Which strain along [001] under uniaxial stress gives NiCuPd2Sn4 (C2/m) a transverse strain of 0.52 % within 0.10 %? Calculations with PBEsol in the unnamed code answer this. Only -2.4, -1.2, +1.2 and +2.4 % can be used as settings for the runs.

The search begins at +2.4 %, with a result of −0.96 %. The current value is too low. It is known that a crystal that is stretched in one direction usually shrinks across it. Accordingly, −1.2 % comes next and yields 0.48 %. With the result this close to 0.52 %, within the tolerance, no further runs are needed. The search took two runs.